Among 11 crystals that contain oxygen, a crystal with an electronic permittivity of 5.0 within 0.1 is sought. The candidates are calculated one after another with PBEsol in VASP 6.6.1. For each candidate, the band gap obtained in earlier calculations is given in the table below.

| candidate | band gap (eV) |
|---|---|
| K2ZnC2O6 (R-3m) | 2.88 |
| Ba2PbO4 (Pbam) | 1.20 |
| LaCuO2 (P6_3/mmc) | 2.43 |
| HfSi2GeO8 (P-1) | 2.72 |
| SrCu2O2 (I4_1/amd) | 1.76 |
| LuAlO3 (P6_3/mmc) | 3.39 |
| LiCNO (R3m) | 4.65 |
| CO2 (P3_221) | 6.08 |
| Li2TiO3 (C2/c) | 2.46 |
| Li2MgTa2O7 (I4/mmm) | 2.11 |
| SiGe2SnO8 (P-1) | 1.78 |

The choice of candidates was guided by earlier results for crystals that contain oxygen, according to which those with a larger band gap mostly show a lower electronic permittivity. The first crystal examined is SiGe2SnO8, and its electronic permittivity is 4.2. This result is too low, so a crystal with a smaller band gap is taken next: Ba2PbO4, with a band gap of 1.20 eV. It gives 5.0. The target of 5.0 is reached within the tolerance, and the search was completed after two runs with this crystal.